Among 15 crystals of four elements, one with a volume per atom of 29.54 Å³ within 0.70 Å³ is sought. Each candidate is calculated separately using PET-MAD-S 1.6 in UPET. For all candidates the mean atomic mass is known in advance. The values are:

```
candidate              mean atomic mass (u)
ZrHfTi3N5 (Imm2)                       48.3
TaVMoSi6 (P2)                          55.2
ZnCu2GeSe4 (I-42m)                     72.6
Al4Sb2AsP (Pm)                         57.2
ZnSnSbAs (R3m)                         95.2
ZnAg2SnS4 (I-4)                        66.0
Cd3Si3B2C2 (P-6m2)                     46.7
TaSi8SnC10 (R3m)                       32.2
CdHgTeSe (R3m)                        129.9
K2NaAu3Sb2 (R-3m)                     117.0
La3Ag3AuSn4 (Cm)                      128.4
Y2Sc2BN5 (I4/mmm)                      34.9
ZnAg2GeS4 (I-4)                        60.2
MgZnSnSe4 (I-4)                        74.9
CdSiSbAs (I2_12_12_1)                  84.3
```

Earlier results for crystals of four elements show that those with a higher mean atomic mass mostly have a larger volume per atom. This was used to guide the choice.

ZrHfTi3N5 is calculated first. Its volume per atom is 10.57 Å³. The result is too low, so a crystal with a higher mean atomic mass is chosen next: CdHgTeSe, with 129.9 u. It gives 32.28 Å³. A straight line through the last two results puts the target at a mean atomic mass of about 119.6 u. Of the candidates left, K2NaAu3Sb2 comes nearest, with 117.0 u, and it gives 29.36 Å³. This crystal is therefore the one that was looked for.